At which pressure does the band gap of Ga4As3P (P3m1) reach 0.45 eV, within 0.03 eV? This is answered by calculations with PW91 in GPAW. Only the settings 0, 1.5, 3, 4.5 and 6 GPa can be computed.

Starting at 0 GPa, the calculation gives 0.37 eV. Since the first run sat at the end of the available range and fell short of the target, the remaining candidates all lie on one side. 1.5 GPa is taken next and yields 0.52 eV. Thus no setting qualifies. The target of 0.45 eV is bracketed by 0 GPa and 1.5 GPa, adjacent in the list of settings, and both fall outside the tolerance. Closest: 1.5 GPa, with 0.52 eV. Linear interpolation between the two results: about 0.8 GPa.